### Locating the pressure at which Al2BN3 (P6_3mc) reaches a set lattice parameter a

At which pressure does the lattice parameter a of Al2BN3 (P6_3mc) reach 2.894 Å, within 0.003 Å? We answer this with PET-MAD-S 1.6 calculations in UPET. Calculations can be done at 0, 4, 8 and 12 GPa only, which sets the resolution of the answer.

Starting from 4 GPa, the calculation returns 2.924 Å. The value so far is too high. Since pressure usually shortens the lattice parameters, the next run moves to 8 GPa. It gives 2.908 Å. A linear estimate from the last two runs puts the target near 11.5 GPa. We run at 12 GPa, the closest available setting, and obtain 2.892 Å. With this, the target is met and the search is complete.